## Search over pressure for a chosen minimum direct gap of YNbO4 (Cmmm)

This search determined the pressure at which the minimum direct gap of YNbO4 (Cmmm) equalled 2.94 eV within 0.01 eV, using r2SCAN in Quantum ESPRESSO 7.5. The geometries used here came from an earlier relaxation with PBE. The runs were restricted to the following settings: 0, 2.5, 5 and 7.5 GPa.

The run at 0 GPa came first and gave 2.83 eV. The value from the first run was too low, and that run had already used a setting at the limit of the range. This left settings on one side only. The run with 5 GPa gave 2.90 eV. From the last two runs, a linear estimate placed the target at roughly 7.9 GPa. The nearest setting available was 7.5 GPa, which gave 2.93 eV. This lay within the tolerance, and no further settings were tried.